The pressure giving a lattice parameter a of 2.6076 Å ± 0.0006 Å for AlB3N4 (Pmm2) is sought. Runs are made with LDA in CP2K 2026.2. The available settings are limited to 0, 1, 2, 3 and 4 GPa.

Starting at 0 GPa, a value of 2.6167 Å is found. Because pressure usually shortens the lattice parameters, and the value obtained so far is too high, the search was moved to 2 GPa. This run gave 2.6105 Å.

The last two runs, joined by a straight line, put the target near 2.9 GPa. At 3 GPa, the nearest available setting, 2.6075 Å is obtained. The result lies within the tolerance of the target, so the search was ended after three runs.